Target: a maximum zone-centre phonon frequency without LO shift of 229.9 cm⁻¹, within 6.0 cm⁻¹, among 12 crystals of the Cu3Au type. Candidates were calculated one by one with PBEsol in the unnamed plane-wave code.

For each candidate, the mean nearest-neighbour distance from earlier calculations is as follows:

\begin{tabular}{lr}
\hline
candidate & mean nearest-neighbour distance (Å) \\
\hline
ZnFe3 & 2.528 \\
NbPt3 & 2.794 \\
Ti3Sn & 2.908 \\
YPt3 & 2.873 \\
Fe3Pt & 2.597 \\
CoAg3 & 2.785 \\
TaRh3 & 2.720 \\
Hf3Ag & 3.044 \\
Ta3Ag & 2.905 \\
Ga3Rh & 2.745 \\
LiAg3 & 2.826 \\
YSn3 & 3.284 \\
\hline
\end{tabular}

Among earlier results for crystals of the Cu3Au type, those with a larger mean nearest-neighbour distance mostly have a lower maximum zone-centre phonon frequency without LO shift, which guides the choice here.

The first candidate is YSn3, with a maximum zone-centre phonon frequency without LO shift of 152.0 cm⁻¹. Since the value falls short, we chose Hf3Ag, with a smaller mean nearest-neighbour distance of 3.044 Å, and obtained 161.5 cm⁻¹. The result is below the target, so we moved to NbPt3, whose mean nearest-neighbour distance is smaller at 2.794 Å. It gives 170.3 cm⁻¹. Too low. A smaller mean nearest-neighbour distance should help, so ZnFe3 (2.528 Å) comes next, giving 305.8 cm⁻¹. From the last two runs, a linear estimate points to a mean nearest-neighbour distance of about 2.677 Å. TaRh3, with 2.720 Å, is closest among the rest and yields 228.6 cm⁻¹. So this is the one, and the search is complete after five runs.